This work finds, by PBE+D3(BJ) calculations with GPAW, the strain along [001] under uniaxial stress for which the transverse strain of ZrSnS4 (P2/m) equals 0.807 % to within 0.060 %. Within this study, simulations are restricted to -2, -1, +1 and +2 %.

Starting from -1 %, the result is 0.365 %. At this stage the result is too low. It is known that a crystal that is stretched in one direction usually shrinks across it. The search therefore moves to -2 %, which yields 0.772 %. The result agrees with the target of 0.807 % within the tolerance, and the search is complete.